At which pressure does the maximum zone-centre phonon frequency without LO shift of CaS (rock salt) reach 243.0 cm⁻¹, within 1.0 cm⁻¹? Calculations with LDA in VASP are used to find out. Calculations are available only at 0, 1, 2 and 4 GPa.

At 2 GPa, the starting point, the result is 257.2 cm⁻¹.

This is too high, and one run does not show which direction to take. A second run at 4 GPa gives 270.1 cm⁻¹.

A straight line through the last two runs reaches the target at about -0.2 GPa. The nearest available setting is 0 GPa, which gives 242.9 cm⁻¹.

This meets the tolerance. The search is complete.

Below, the same runs appear in tabular form, earliest first.

| pressure (GPa) | max. phonon at Γ, no LO shift (cm⁻¹) |
|---|---|
| 2 | 257.2 |
| 4 | 270.1 |
| 0 | 242.9 |